Which of 13 crystals that contain selenium has a band gap of 0.285 eV, within 0.060 eV? The band gap is calculated with revPBE in FLEUR, one candidate at a time. Structures used here come from an earlier relaxation with PBE. Known values of the mean atomic mass for all candidates are given below.

```
candidate     structure  mean atomic mass (u)
Ge3TeSeS           P3m1                    76
ZnHgSeS            P3m1                    94
Zn2TeSe            P3m1                    84
HgSn2Te2Se        P-3m1                   129
CdSe           wurtzite                    96
Mn2ZnSe4         spinel                    70
Cd2TeSe            P3m1                   108
Hg2TeSe            P3m1                   152
Mn2TeSe           P-6m2                    79
CdSe        zinc blende                    96
MgZnSe2          P6_3mc                    62
MgZn3Se2S2         P3m1                    55
YbTlSeS             R3m                   122
```

Earlier data on crystals that contain selenium show that the band gap is mostly smaller where the mean atomic mass is higher. This holds for crystals that contain selenium and directs the search.

The first candidate is YbTlSeS, with a band gap of 0.000 eV. Too low, so the search moves to a lower mean atomic mass. Cd2TeSe, with 108 u, gives 0.280 eV. The target is met by Cd2TeSe, at 0.280 eV, after two runs.